Locating a crystal of a given transverse speed of sound among crystals of space group Imm2

Which of 8 crystals of space group Imm2 reaches a transverse speed of sound of 3.551 km/s within 0.060 km/s? We answer this by calculating each candidate in turn with PET-OMat-S in UPET.

Previous calculations supply the volume per atom for each candidate, listed here.

| candidate | volume per atom (Å³) |
|---|---|
| Cd4HgTe5 | 36.49 |
| Ga5P4N | 18.77 |
| GaIn2Sb2As | 31.92 |
| Co2Ni2PdSi10 | 13.58 |
| AlIn2Sb3 | 34.25 |
| Ta5CrC3N3 | 11.49 |
| Ta2GeTe | 19.72 |
| MgCd2Se2S | 27.49 |

Earlier work on crystals of space group Imm2 shows the transverse speed of sound mostly falling as the volume per atom rises, so candidates with a larger volume per atom are expected to have a lower transverse speed of sound. Our first calculation, on MgCd2Se2S, returns 1.919 km/s. The result falls short of the target. We therefore pick Ta5CrC3N3, whose volume per atom is smaller at 11.49 Å³, and obtain 3.505 km/s. With this result the search finds its crystal and stops after two runs.